To find where the minimum direct gap of AlAs (zinc blende) equals 1.680 eV within 0.002 eV, we vary the thickness of a film with (110) faces and calculate each setting with PBE+D3(BJ) in CP2K 2026.2. We compute this quantity only at 4.1, 8.1, 12.2 and 16.2 Å.

The first run, at 16.2 Å, gives 1.675 eV.

Because the first run sits at an extreme setting and its value falls short of the target, every remaining candidate lies on one side. The next run uses 8.1 Å and yields 1.709 eV.

The target lies between the results at 8.1 Å and 16.2 Å, so we run at 12.2 Å next, which gives 1.681 eV.

This run satisfies the tolerance and completes the search.